The aim is to find, among 8 sheets that contain indium, one with an ionisation energy of 5.87 eV (tolerance 0.02 eV). Candidates are calculated one by one using LDA in VASP. All structures were relaxed with PBE+D3(BJ) in an earlier step, and were not relaxed again for these calculations.

Previous calculations supply the band gap of each candidate, shown in the table that follows.

```
candidate	form	band gap (eV)
In2NCl	single layer	1.0
GaInSe2	4 layers	0.6
GaInSeS	4 layers	0.7
InSe	single layer	1.5
GaInTeSe	2 layers	0.8
GaInS2	2 layers	1.4
InBrO	2 layers	2.0
InS	3 layers	1.7
```

Earlier work on sheets that contain indium suggests that their band gaps and ionisation energies mostly rise together, a larger band gap going with a higher ionisation energy. That guided the selection here.

InS is calculated first and gives 6.01 eV. The value is above the target, so GaInS2 is chosen for its smaller band gap of 1.4 eV. Its result is 6.12 eV. The result for GaInS2 moved away from the target, against the rule of thumb, so band gap does not decide the matter on its own. The search continues. With the result too high, the next choice is GaInTeSe, which has a smaller band gap (0.8 eV). The calculation gives 5.38 eV. The value is below the target, so In2NCl is chosen for its larger band gap of 1.0 eV. Its result is 5.87 eV. The result lies within the tolerance, which makes this the crystal being looked for.